Search among crystals of space group Cc for a target density

Among 11 crystals of space group Cc, we looked for a density of 5.2 g/cm³ to within 0.2 g/cm³, calculating one candidate at a time with PET-MAD-S 1.6+D3(BJ) in UPET 0.3.1. The table below gives the known mean atomic mass of each candidate.

```
candidate    mean atomic mass (u)
AlAuSeS                        84
AlInO3                         38
Hg4Se3S                       134
GaInSb2                       107
Ge2SiN4                        33
MgAg2GeTeS3                    67
SiPCl                          32
TaNbP2                         84
Si2GeN4                        26
YGaInN3                        53
AlGa2Sb3                       89
```

Earlier results for crystals of space group Cc showed that those with a higher mean atomic mass mostly have a higher density. This guided the choice of candidates. First calculated was GaInSb2, with a density of 5.7 g/cm³. Since the result was too high, we chose AlGa2Sb3, with a lower mean atomic mass (89 u). Its result was 5.1 g/cm³. This crystal met 5.2 g/cm³, which ended the search after two runs.